Calculations with PBEsol in VASP are used to determine the biaxial strain in the (001) plane at which the strain normal to the plane of Co2NiRuSi8 (P2/m) equals 0.53 %, within a tolerance of 0.10 %. The setup permits calculations at -1, -0.5, +0.5 and +1 %, and no other values can be chosen.

We begin at +1 % and obtain −0.93 %.

Because the current value is too low and a crystal that is stretched in a plane usually gets thinner across it, the setting is moved accordingly. The run at +0.5 % gives −0.49 %.

The last two runs suggest, by a linear estimate, a setting of about −0.66 %. The closest one available is −0.5 %, and it yields 0.54 %.

This result lies within the tolerance of the target, and the search ends here.